A search is made among 10 crystals of space group P6_3/mmc for a mean nearest-neighbour distance of 2.55 Å, within 0.05 Å. One candidate at a time is calculated, with r2SCAN in the unnamed code.

Each candidate's mean atomic mass is known from the start. The values are as follows.

```
candidate  mean atomic mass (u)
SrCuAs                    75.36
MgAgN                     48.73
LiSnPb                   110.95
LiO                       11.47
Nb2SnC                    79.13
Zr3Bi                    120.66
TaSnS2                    90.94
K2CO3                     23.03
BaSnS3                    70.44
HfTaN2                    96.86
```

Among crystals of space group P6_3/mmc, a higher mean atomic mass has mostly gone with a larger mean nearest-neighbour distance in earlier results. The choice is guided by this.

K2CO3 is calculated first. Its mean nearest-neighbour distance comes out as 1.78 Å. The result is too low, so a crystal with a higher mean atomic mass is taken next: Nb2SnC, with 79.13 u. It gives 2.40 Å. A linear estimate from the last two results places the target near a mean atomic mass of 92.70 u. The closest remaining candidate, TaSnS2 at 90.94 u, gives 2.56 Å. The crystal sought has been found.